This section locates the biaxial strain in the (0001) plane at which the calculated density of Rh3W (P6_3/mmc) equals 14.28 g/cm³, within 0.04 g/cm³. All runs use PBE in VASP. Runs can be carried out only at -2, -1, 0, +1 and +2 %, with no intermediate settings.

We start at +1 % and obtain 14.07 g/cm³. The value obtained so far is too low. It is known that stretching a crystal usually lowers its density, so the search moves to -1 % and obtains 14.44 g/cm³. A straight line through the last two runs reaches the target at about -0.1 %. The nearest available setting, 0 %, gives 14.25 g/cm³. The result is close enough to the target of 14.28 g/cm³, so no further runs are needed.

The table below summarizes every run in chronological order.

| strain (%) | density (g/cm³) |
|---|---|
| 1 | 14.07 |
| -1 | 14.44 |
| 0 | 14.25 |